Search over share of Sc replaced by Y for a target density of states near the Fermi level in Sc2AsTe (R-3m)

At which share of Sc replaced by Y does the density of states near the Fermi level of Sc2AsTe (R-3m) come to 0.427 states/eV per atom, within 0.002 states/eV per atom? PBEsol calculations in the unnamed plane-wave code were used to find out. No runs could be made outside the settings 0, 33.3, 50, 83.3 and 100 %.

Run one was done at 50 % and gave 0.422 states/eV per atom. The first value was below the target. A probe at 83.3 % was made next and yielded 0.387 states/eV per atom. That step was in the wrong direction. A run at 33.3 % on the opposite side followed and returned 0.434 states/eV per atom. Between the neighbouring settings 33.3 % and 50 % the result crossed 0.427 states/eV per atom, but no available setting came within the tolerance. The best result was 0.422 states/eV per atom, from 50 %. A linear estimate placed the crossing near 43 %.